**A screen of crystals that contain sulfur by minimum direct gap**

The search covers 14 crystals that contain sulfur, looking for a minimum direct gap of 5.0 eV with a tolerance of 0.1 eV. Each candidate is calculated separately with HSE06@PBE in GPAW. The crystal structures had been relaxed beforehand with PBEsol.

For all candidates, the mean atomic mass is available beforehand:

```
candidate          mean atomic mass (u)
LaYS3 (P3m1)                      64.80
ZnS (zinc blende)                 48.72
Cd6TeSeS4 (R3)                    84.11
AlAuS3 (Cc)                       64.03
ZrHf3S8 (P-4m2)                   73.60
SrC2S2N2 (C2/c)                   29.11
Ag5SbS4 (Cmc2_1)                  78.94
InBiS3 (P2_1/m)                   84.00
BeHgS2 (R3m)                      68.43
ZnCd2S3 (I-4m2)                   64.40
SrWS4 (I4_1/a)                    66.62
Al2CdS4 (I-4)                     42.09
Rb2Se2SN2O3 (Pm)                  43.69
Y2SO2 (P-3m1)                     48.37
```

Within crystals that contain sulfur, those with a higher mean atomic mass have mostly shown a smaller minimum direct gap in earlier results, and the selection follows this rule.

First, Al2CdS4 is calculated, giving a minimum direct gap of 4.0 eV. Since the result falls short of the target, the next choice is SrC2S2N2, whose mean atomic mass of 29.11 u is lower. It yields 5.0 eV. This is the crystal sought, and the search ends.